Among 11 crystals of three elements, the aim was to find one with a Young's modulus of 196.66 GPa within 8.00 GPa. The Young's modulus was calculated for one candidate at a time with rSCAN in VASP.

The formation energy of each candidate, known from earlier calculations, is listed below.

| candidate | formation energy (eV/atom) |
|---|---|
| Al4SbAs3 (P-43m) | -0.5189 |
| Ti3AuC (Pm-3m) | -0.7385 |
| HfPtSi (half-Heusler) | -1.1101 |
| HfPbO3 (cubic perovskite) | -2.8378 |
| TiPtGe (half-Heusler) | -0.9577 |
| Pb2TeS (P4/mmm) | -0.5014 |
| YScN2 (P4/mmm) | -2.0368 |
| HfNF (half-Heusler) | -2.7316 |
| HfSiC2 (P3m1) | -0.2040 |
| Si4GeSn (I-4m2) | 0.1046 |
| HfPtGe (half-Heusler) | -1.0706 |

For crystals of three elements, previous results indicated that a higher formation energy was mostly accompanied by a lower Young's modulus. This trend was used to choose the next candidate.

The initial candidate, Si4GeSn, gave a Young's modulus of 136.29 GPa.

Since the value fell short of the target, the next candidate had a lower formation energy. This was Al4SbAs3 (-0.5189 eV/atom), which gave 103.47 GPa.

The result of Al4SbAs3 did not follow the expected trend and moved away from the target. This indicated that the formation energy did not account for everything, and the search proceeded. As the last result was too low, the search moved to a lower formation energy and took YScN2 (-2.0368 eV/atom), giving 347.31 GPa.

A linear estimate from the two most recent results put the target near a formation energy of -1.0990 eV/atom. The closest remaining candidate was HfPtSi, with -1.1101 eV/atom, which yielded 195.08 GPa.

This matched the target of 196.66 GPa within the tolerance, so this crystal was the one being looked for.